**Finding the strain along [111] under uniaxial stress that gives Zn2CuAu (Heusler) a chosen transverse strain**

The task is to find the strain along [111] under uniaxial stress that brings the transverse strain of Zn2CuAu (Heusler) to -0.395 %, within 0.070 %. Each run is a PBE calculation in SIESTA. Only the settings -2, -1, +1 and +2 % are open to us.

First run: at -1 %, the result is 0.332 %.

At this point the value is too high. A known fact helps here: a crystal that is stretched in one direction usually shrinks across it. It points the search toward +1 %. The value for +1 % is -0.423 %.

This falls within the tolerance. No further runs are needed.

Interpolation gives about +0.93 % as the setting for exactly -0.395 %.